I look for a maximum zone-centre phonon frequency without LO shift of 459 cm⁻¹, within 10 cm⁻¹, among 11 crystals that contain silicon. The calculations are done with SevenNet-l3i5 in SevenNet, one crystal at a time.

Here is the mean nearest-neighbour distance of each candidate, as found in earlier calculations.

```
candidate,mean nearest-neighbour distance (Å)
Ni2Pd2SiGe3 (Pm),2.38
Si3Ge2SnN8 (C2),1.78
Si4Se7S (C2),2.27
ZrMo3Si8 (C222),2.55
Si5Pb3 (C222),2.67
HfZn2SiO6 (R3),1.89
Zr2HfSiN2 (Amm2),2.25
MnPtSi (half-Heusler),2.55
SiC (zinc blende),1.90
Ni3IrSi4 (Pm),2.32
CeNi2SiGe (I4mm),2.49
```

Earlier results for crystals that contain silicon show that those with a larger mean nearest-neighbour distance mostly have a lower maximum zone-centre phonon frequency without LO shift. I use this to guide my choice.

For ZrMo3Si8, the first candidate, I find 418 cm⁻¹. Since the value lies below the target, I choose a crystal with a smaller mean nearest-neighbour distance. This is CeNi2SiGe (2.49 Å), which gives 327 cm⁻¹. The result for CeNi2SiGe moved away from the target, against the rule of thumb, so the mean nearest-neighbour distance is not all that matters. I carry on with the search. Since the value lies below the target, I choose a crystal with a smaller mean nearest-neighbour distance. This is Ni3IrSi4 (2.32 Å), which gives 380 cm⁻¹. Too low, then. I move to Zr2HfSiN2, whose mean nearest-neighbour distance is smaller at 2.25 Å, and get 545 cm⁻¹. From a linear estimate based on the last two results, the target should lie near a mean nearest-neighbour distance of 2.29 Å. The closest remaining candidate is Si4Se7S (2.27 Å). It gives 462 cm⁻¹. That meets the target 459 cm⁻¹ within the tolerance, so the search ends with this crystal.